## Screening of crystals that contain silicon for a set volume per atom

Here, 16 crystals that contain silicon are candidates, and the task is to find one whose volume per atom is 20.0 Å³, within 0.5 Å³. Volume per atom is calculated for each in turn with LDA in CP2K 2026.2. The table lists the mean atomic mass of each candidate, which is already known.

| candidate | structure | mean atomic mass (u) |
|---|---|---|
| Si5GeSn3C9 | P31m | 38 |
| SiGeS4 | P-4m2 | 38 |
| MgSiAs2 | Pna2_1 | 51 |
| Si3Ge5 | Pmm2 | 56 |
| Si2GeSn3N8 | Cm | 43 |
| Si4GeSnC2 | I-4 | 41 |
| SiGe | R-3m | 50 |
| Si3Ge6SnPb2 | Cm | 88 |
| ZrSiGe2 | Pmm2 | 66 |
| Si4Ge5Sn | I-4m2 | 59 |
| SiSe2 | P3_221 | 62 |
| Si5Sn2C | Cmm2 | 49 |
| ScTiInSiO7 | P1 | 32 |
| Si3Sn | Fmm2 | 51 |
| Si3GeSn2 | Imm2 | 66 |
| Si7Ge3C4 | Imm2 | 33 |

For crystals that contain silicon, earlier results indicate that the volume per atom is mostly larger where the mean atomic mass is higher, which informs the choice of candidate.

The search begins with SiSe2, which gives 24.0 Å³. Since the result is too high, SiGe is chosen for its lower mean atomic mass (50 u). It gives 20.6 Å³. The last two results, joined by a straight line, suggest a mean atomic mass near 48 u. Next is Si5Sn2C (49 u), the closest remaining, with 19.6 Å³. With the target of 20.0 Å³ met within the tolerance, this crystal is the one that was looked for.